The aim is to find the biaxial strain in the (0001) plane at which the strain normal to the plane of CdSiN2 (R3m) comes to -0.531 %, within 0.050 %, using PBEsol calculations in VASP. Calculations can be carried out only at the following settings: -1, -0.5, +0.5 and +1 %.

The first run, at -0.5 %, gives 0.263 %. Physically, a crystal that is stretched in a plane usually gets thinner across it. The value so far being too high, the next run uses +0.5 % and produces -0.263 %.

Using a straight line through the last two runs, the estimate is about +1.01 %. The nearest setting, +1 %, yields -0.525 %. This is within the tolerance of the target, and the search ends.